A target band gap among crystals of space group I-4

Among 11 crystals of space group I-4, we look for one with a band gap of 1.297 eV within 0.100 eV, calculating the band gap with optB88-vdW in SIESTA for one candidate at a time.

The mean atomic mass of each candidate is already known and appears in the following table.

| candidate | mean atomic mass (u) |
|---|---|
| Mg2VGaP4 | 37 |
| BaSrNbBiO6 | 62 |
| Ba2SiGeN4 | 54 |
| Ca2SiGeN4 | 30 |
| Zn2GaPN4 | 36 |
| CaMgInAgSe4 | 75 |
| MgHgGeSe4 | 88 |
| Sr2SiGeN4 | 41 |
| Mg2GeSe4 | 62 |
| Li2ZnSnSe4 | 64 |
| ScZn2PN4 | 33 |

Among crystals of space group I-4, a higher mean atomic mass mostly goes with a smaller band gap, according to earlier results. The search uses this to pick the next candidate.

1. We begin with Zn2GaPN4, which gives 2.476 eV.
2. Since the result is too high, the next candidate has a higher mean atomic mass. We choose Ba2SiGeN4 (54 u) and obtain 2.416 eV.
3. We continue with Li2ZnSnSe4, whose mean atomic mass is higher at 64 u, because the last result is too high. This yields 1.312 eV.

This crystal is the one the search looks for, so it ends here.